### NbO2 (rutile): the pressure required for a given mean nearest-neighbour distance

Calculations with PET-OMat-S in UPET were used to find the pressure at which NbO2 (rutile) has a mean nearest-neighbour distance of 2.0235 Å, within 0.0020 Å. Only 0, 3, 6, 9 and 12 GPa are available as settings for these runs.

The first run, at 0 GPa, gave 2.0436 Å. Because the result so far was too high and pressure usually brings the atoms closer together, 6 GPa was chosen next. It gave 2.0234 Å. This agrees with the target of 2.0235 Å within the tolerance. In total, two runs were made. From interpolation between the runs, about 5.97 GPa would be needed for exactly 2.0235 Å.